Sought here is a crystal among 12 crystals that contain aluminium with a shear modulus of 121 GPa, within 4 GPa. Values come from PET-OMAD-S+D3(BJ) in UPET, one candidate at a time. The formation energy of each candidate is known from earlier calculations, as listed below.

```
candidate	structure	formation energy (eV/atom)
AlGa3BiAs3	Amm2	-0.1458
Al2SbAs	P-4m2	-0.1688
YSc2AlN4	Cmme	-1.7870
AlIn2As3	C222	-0.1968
Al4SbAsP2	Cm	-0.3123
Y2ScAlN4	P2/m	-1.7628
Al4TeSeS2	P3m1	-0.6022
AlIn2SbAs2	Imm2	-0.1070
Al3InSb2As2	C2	-0.1492
Al7Sb2As5	R3m	-0.2390
Al3AsPN	P3m1	-0.4769
AlGaInAs3	Cm	-0.2428
```

Guiding the choice is a trend from earlier results for crystals that contain aluminium: those with a higher formation energy mostly have a lower shear modulus.

With Al4TeSeS2 as the starting point, the result is 20 GPa. Since the result falls short of the target, YSc2AlN4 follows, with a lower formation energy of -1.7870 eV/atom, and yields 153 GPa. Above target, so the search moves to a higher formation energy: Y2ScAlN4 at -1.7628 eV/atom gives 120 GPa. This is the crystal that was looked for. It meets 121 GPa, and the search needed three runs.